Given 8 crystals of space group C222, we look for one whose formation energy equals -0.633 eV/atom within 0.010 eV/atom, calculating candidates one by one with PBE in VASP 6.6.1.

Values of mean nearest-neighbour distance for the candidates, known from earlier calculations, are given in the table.

| candidate | mean nearest-neighbour distance (Å) |
|---|---|
| SnC2O6 | 1.450 |
| Cd6Te4SeS | 2.742 |
| Zn6Te4SeS | 2.547 |
| Hg6Te4SeS | 2.765 |
| GaAlAs2 | 2.483 |
| Zn5Te2SeS2 | 2.479 |
| HfTiNb2Ge8 | 2.664 |
| TiVW2N2 | 2.078 |

For crystals of space group C222, earlier results indicate that the formation energy is mostly higher where the mean nearest-neighbour distance is larger. The choice of candidates follows this trend.

The first candidate is SnC2O6. Its formation energy comes out as -0.821 eV/atom.

The result falls short of the target. We therefore choose TiVW2N2, whose mean nearest-neighbour distance is larger (2.078 Å), and obtain -0.630 eV/atom.

This crystal is the one sought, and the search ends.